For SiO2 (P3_221), the share of Si replaced by Ti required for a mean nearest-neighbour distance of 1.63 Å within 0.01 Å is located by successive PBE runs in VASP. Calculations are available only at the following settings: 0, 33.3, 66.7 and 100 %.

At 66.7 %, the initial calculation yields 1.72 Å.

Since the value is too high and its dependence on the setting is unknown, a second point at 33.3 % is calculated: 1.65 Å.

The target is not yet reached, though the direction is correct. At 0 % the result is 1.63 Å.

The target of 1.63 Å is thus reached within tolerance after three runs.